The task: find the pressure at which Li3Ag2F5 (I4/mmm) has a density of 5.910 g/cm³, within 0.020 g/cm³. We use LDA in SIESTA 5.4.2 for each run. Pick from 0, 1.5, 3, 4.5 and 6 GPa. Those are the only settings we can run.

The first run, at 0 GPa, gives 5.542 g/cm³. With the value too low, we look to what we know: pressure raises the density. This points to 3 GPa, which gives 5.735 g/cm³. Draw a straight line through the last two results. It hits the target near 5.7 GPa. We run at 6 GPa, the closest setting we have, and get 5.907 g/cm³. The search ends here, after three runs, since this result meets the target within the tolerance.

All the runs above are gathered in the next table. The order is the order in which they were run.

| pressure (GPa) | density (g/cm³) |
|---|---|
| 0 | 5.542 |
| 3 | 5.735 |
| 6 | 5.907 |